### Following the in-plane stress of Na (bcc) as the biaxial strain in the (110) plane changes, up to the target value

Using PET-MAD-S 1.6 in UPET, we look for the biaxial strain in the (110) plane that brings the in-plane stress of Na (bcc) to −0.18 GPa, within 0.02 GPa. Now, runs can be done at -1, -0.5, +0.5 and +1 %, but not at any other setting.

The first run is at +0.5 %, and it comes out at 0.09 GPa. What we have so far is too high. Physics helps here: more stretching needs more tensile stress. Following that, the next setting is −0.5 %, and it gives −0.08 GPa. From the last two runs, a straight line suggests about −1.09 %. So −1 % is next, being the nearest we have, and it comes out at −0.17 GPa. That result is within the tolerance, and the search ends.